# Selecting among nickel-doped crystals that contain copper by substitution energy

Using SevenNet-0 in SevenNet, we calculate the substitution energy of 11 nickel-doped crystals that contain copper one by one until we find a value within 0.03 eV of −0.50 eV. For each candidate we already have the distance to the site's neighbours from previous calculations, as listed here:

\begin{tabular}{lrrr}
\hline
candidate & crystal structure & defect & mean distance to neighbours (Å) \\
\hline
MgBe8CdCu2 & P-4m2 & Ni-doped, cell of 48 atoms & 2.604 \\
Hf2Cu & I4/mmm & Ni-doped, −0.8\% biaxial strain in the (001) plane, cell of 27 atoms & 2.917 \\
In4CuAg & I422 & Ni-doped, cell of 24 atoms & 2.770 \\
TiAlCu2 & Heusler & Ni-doped, cell of 32 atoms & 2.560 \\
Cu3Ge & P6\_3/mmc & Ni-doped, cell of 24 atoms & 2.597 \\
InCuTeS & R3m & Ni-doped, cell of 28 atoms & 2.411 \\
Cu & fcc & Ni-doped, cell of 27 atoms & 2.533 \\
MgCuAs & P4/nmm & Ni-doped, cell of 24 atoms & 2.711 \\
Al5CuWMo & P4/mmm & Ni-doped, cell of 32 atoms & 2.716 \\
VCu3Se4 & P-43m & Ni-doped, cell of 32 atoms & 2.352 \\
Zr5CuPb3 & P6\_3/mcm & Ni-doped, cell of 36 atoms & 2.715 \\
\hline
\end{tabular}

Earlier results for nickel-doped crystals that contain copper show that those with a larger distance to the site's neighbours mostly have a lower substitution energy. We use this to guide the choice of the next candidate. The first candidate is Ni-doped Cu, and its substitution energy comes out at 0.12 eV. To bring the value down toward the target, we try a larger distance to the site's neighbours. Ni-doped Hf2Cu, at 2.917 Å, gives −0.49 eV. Done after two runs: Ni-doped Hf2Cu comes out at −0.49 eV, within tolerance.